## Searching among crystals that contain indium for a given band gap

Which of 10 crystals that contain indium has a band gap of 0.26 eV, within 0.03 eV? The band gap is calculated with PBEsol in VASP 6.6.1, one candidate at a time. The structures used here are those obtained by relaxation with LDA.

The candidates and their known mean atomic masses are listed here.

| candidate | mean atomic mass (u) |
|---|---|
| In4SeS5 (C2) | 69.86 |
| In2GeS (R3m) | 83.58 |
| AlIn3As4 (Cm) | 83.89 |
| Sc3InN4 (Cmmm) | 38.21 |
| InPb2SbO6 (P4/mmm) | 74.70 |
| NbInPb2O6 (P4/mmm) | 71.81 |
| YInAg3Au (R3m) | 120.72 |
| YInAg2Au2 (Imm2) | 135.57 |
| AlInSbN (R3m) | 69.39 |
| YSc2In2N5 (Imm2) | 47.85 |

For crystals that contain indium, earlier results indicate that the band gap is mostly smaller where the mean atomic mass is higher. This serves as a guide.

The first candidate is YInAg3Au. Its band gap comes out as 0.00 eV.

The value lies below the target. Next comes AlIn3As4, which has a lower mean atomic mass, namely 83.89 u, and gives 0.28 eV.

The result matches the target of 0.26 eV within the tolerance. This crystal is the one looked for.